The question here is which share of In replaced by Al brings the shear modulus of InN (wurtzite) to 64 GPa, within 3 GPa. I ran PBE in the unnamed code to find it. The available runs cover 16.7, 66.7, 83.3 and 100 % and nothing in between.

Starting at 83.3 %, I obtain 106 GPa. The value is too high. With a single run I cannot tell the direction, so I make a second run at 66.7 %, which gives 95 GPa. From a straight line through the last two runs I expect the target near 20 %, so I go to 16.7 %, the closest available. The result is 62 GPa. With 62 GPa at 16.7 %, the target is met after three runs.

I list the runs below in the same order as I carried them out.

| share replaced (%) | shear modulus (GPa) |
|---|---|
| 83.3 | 106 |
| 66.7 | 95 |
| 16.7 | 62 |